# A target formation energy among crystals that contain bismuth

The aim is to find, among 13 crystals that contain bismuth, a crystal whose formation energy is -0.56 eV/atom within 0.09 eV/atom. Each candidate is calculated in turn with r2SCAN in VASP 6.6.1.

From earlier calculations, the mean nearest-neighbour distance of every candidate is already known.

\begin{tabular}{lrr}
\hline
candidate & structure & mean nearest-neighbour distance (Å) \\
\hline
Bi4PIO4 & C2/m & 2.408 \\
InCuAu2Bi & P3m1 & 2.756 \\
CoAg2Bi & Heusler & 2.944 \\
Ca6SiBiN2 & Fm-3m & 2.622 \\
BiSb & CsCl type & 3.362 \\
Ga2BiSb & Pmm2 & 2.693 \\
La2BiO2 & I4/mmm & 2.639 \\
ThBi2 & P4/nmm & 3.278 \\
K2TaBiO6 & Amm2 & 2.155 \\
CaAlBiO & P6\_3mc & 2.169 \\
InAuBi & half-Heusler & 2.961 \\
GaInBiAs & P-4m2 & 2.638 \\
NaFeBi2O6 & R3 & 2.093 \\
\hline
\end{tabular}

Earlier results for crystals that contain bismuth link mean nearest-neighbour distance and formation energy: where the mean nearest-neighbour distance is larger, the formation energy is mostly higher. This rule guides the search.

The first candidate is CoAg2Bi, and its formation energy comes out as 0.47 eV/atom. Since the value is too high, Ca6SiBiN2 follows, with its smaller mean nearest-neighbour distance of 2.622 Å. The result is -0.98 eV/atom. Linear estimate from the last two results: a mean nearest-neighbour distance of about 2.715 Å. The closest remaining candidate is Ga2BiSb, at 2.693 Å, giving -0.12 eV/atom. Too high, so the search moves to a smaller mean nearest-neighbour distance. GaInBiAs, at 2.638 Å, gives -0.16 eV/atom. Going by the results so far and the rule that guided the search, the wanted crystal should have a mean nearest-neighbour distance between 2.622 Å and 2.638 Å. None of the untried candidates lies in that range, so the search ends here. The closest result came from GaInBiAs, with -0.16 eV/atom.